The task is to find a crystal with an ionisation energy of 6.403 eV, within 0.100 eV, among 15 films with (001) faces that contain oxygen. Each candidate is calculated separately with PBEsol in VASP 6.6.1.

Earlier calculations give the mean nearest-neighbour distance of every candidate. These values are collected in the following table.

| candidate | crystal structure | film | mean nearest-neighbour distance (Å) |
|---|---|---|---|
| BaCeO3(001) | Pnma | 12.4 Å | 2.274 |
| GeSnO4(001) | I4_1/a | 10.7 Å | 1.861 |
| Ta2CoO6(001) | P4_2/mnm | 4.5 Å | 1.848 |
| HfSO(001) | P2_13 | 8.5 Å | 2.135 |
| WPbO4(001) | I4_1/a | 8.9 Å | 1.920 |
| PbGeO3(001) | C2/m | 13.4 Å | 1.949 |
| Ti3Se2O4(001) | – | 7 Å, Se at the surface | 2.036 |
| Sb2O3(001) | Pccn | 10.8 Å | 2.014 |
| ScTaO4(001) | P2_1 | 5.1 Å | 1.963 |
| In2O3(001) | C2/m | 19.8 Å | 2.115 |
| SiGeN2O(001) | P2_1 | 19.2 Å | 1.700 |
| LiInSi2O6(001) | C2/c | 5.1 Å | 1.689 |
| SnO2(001) | Fd-3m | 6.7 Å | 2.071 |
| TaFeO4(001) | P2_1/c | 5.1 Å | 1.875 |
| MgO(001) | rock salt | 16.8 Å | 2.100 |

Among films with (001) faces that contain oxygen, a larger mean nearest-neighbour distance has in earlier results mostly gone together with a lower ionisation energy. The search draws on this tendency.

A first calculation for BaCeO3(001) gives an ionisation energy of 5.114 eV. Too low a result points to a crystal with a smaller mean nearest-neighbour distance. The choice is SnO2(001), with 2.071 Å. It yields 6.383 eV. This lies within the tolerance. This crystal is the one that was sought.